Target for YB2 (P6/mmm): uniaxial stress of 2.8 GPa, tolerance 0.5 GPa. The setting varied is strain along [1-100] under uniaxial stress. Calculations use LDA in CP2K. The available settings are -1.5, -0.75, +0.75 and +1.5 %, and no others can be run.

Run 1: -1.5 %, result -5.5 GPa. Current result: too low. Because more stretching needs more tensile stress, -0.75 % is the setting to try next. The run gives -2.7 GPa. Straight-line estimate: +0.72 %. Next run at +0.75 %, the nearest available, returns 2.6 GPa. The target is met within tolerance after three runs. No further runs.